Screening crystals that contain selenium for a target band gap

One candidate at a time, the band gap is calculated with PBE in VASP until one of 14 crystals that contain selenium gives 0.846 eV within 0.030 eV.

Candidates and their formation energy from prior calculations:

| candidate | structure | formation energy (eV/atom) |
|---|---|---|
| NbVSe5 | Pmn2_1 | -0.475 |
| Hg4TeSe3 | P-43m | -0.187 |
| Mg2Hg2SeS3 | P3m1 | -0.741 |
| Ge3PbSe2S2 | Imm2 | -0.259 |
| Cd3Sn3Se5S | P3m1 | -0.407 |
| Cd8TeSe4S3 | R3m | -0.587 |
| Si2SnSe6 | C2 | -0.301 |
| YAgSe2 | P3m1 | -1.083 |
| SrTiSnPbSe6 | F-43m | -0.602 |
| Mg6ZnCdSe8 | C2/m | -1.024 |
| Zn3Cd3Se2S4 | P3m1 | -0.662 |
| TaSbSe5 | P2/m | -0.224 |
| GeSnSb4Se8 | P2/m | -0.064 |
| CuBiSeO | P4/nmm | -0.660 |

Earlier results for crystals that contain selenium show that a higher formation energy mostly goes with a smaller band gap. This guides the choice of the next candidate.

1. For Mg6ZnCdSe8, calculated first, the result is 0.541 eV.
2. Being below the target, this result points to a crystal with a lower formation energy. YAgSe2, whose formation energy is -1.083 eV/atom, gives 0.843 eV.

The target was 0.846 eV, and this crystal meets it. Search stopped after two runs.